Tuning the bulk modulus of CaF2 (fluorite) through the pressure

This page records a search for the pressure that gives CaF2 (fluorite) a bulk modulus of 144.4 GPa, within 3.0 GPa. All runs were made with PBE in VASP. The runs are restricted to 0, 4, 8 and 16 GPa.

The first run is made at 8 GPa, and 112.9 GPa is obtained. The value is too low. Since the direction is not yet known, 4 GPa is tried next, and 95.9 GPa is obtained. Linear estimation from the last two runs points to about 15.4 GPa, so 16 GPa is used as the nearest setting. This yields 145.5 GPa. The result lies close enough to the target, and no further runs are needed. In total, three runs were made.